Question: for which strain along [1-100] under uniaxial stress is the transverse strain of TaSi2 (P6_422) equal to −0.243 %, within 0.050 %? I settle it with calculations at the PBEsol level in VASP. Runs are only possible at -3, -1.5, +1.5 and +3 %.

A first run at −1.5 % yields 0.245 %.

+3 % is the next setting I try, because the value is too high and a crystal that is stretched in one direction usually shrinks across it. It yields −0.476 %.

A straight line through the last two runs reaches the target at about +1.5 %. The nearest available setting is +1.5 %, which gives −0.239 %.

This satisfies the tolerance, so no further run is needed.